# Choosing from crystals of space group Imm2 that contain oxygen on the basis of density

This entry seeks a crystal with a density of 3.0 g/cm³, within 0.1 g/cm³, among 15 crystals of space group Imm2 that contain oxygen. Each candidate is calculated in turn with PBEsol, using VASP 6.6.1.

Each candidate's mean atomic mass, known beforehand, is given in the table below.

| candidate | mean atomic mass (u) |
|---|---|
| Zn3SnO4 | 47.4 |
| Mg2SnH2O5 | 24.9 |
| CaTi2PbO6 | 43.9 |
| BaTi2SnO6 | 44.8 |
| MgZn3O4 | 35.6 |
| LaYAl2O6 | 37.8 |
| ZnFe2Co3O8 | 34.4 |
| Mg2CdSnO4 | 43.0 |
| HfSiGeSnO8 | 43.8 |
| CaSc2TiO6 | 27.4 |
| HfTi2VO8 | 37.8 |
| Mo3SiO4 | 47.5 |
| Zn3Be2O5 | 29.4 |
| Cd3Pb5O8 | 93.8 |
| KLaRu2O6 | 47.6 |

For crystals of space group Imm2 that contain oxygen, earlier calculations indicate that the density is mostly higher where the mean atomic mass is higher. The selection of candidates follows this trend.

1. The search begins with Mo3SiO4, which gives 7.3 g/cm³.
2. With the result above the target, Mg2SnH2O5 follows, having a mean atomic mass of 24.9 u, which is lower. Its result is 3.0 g/cm³.

The result falls within the tolerance of the target, so this is the crystal being sought.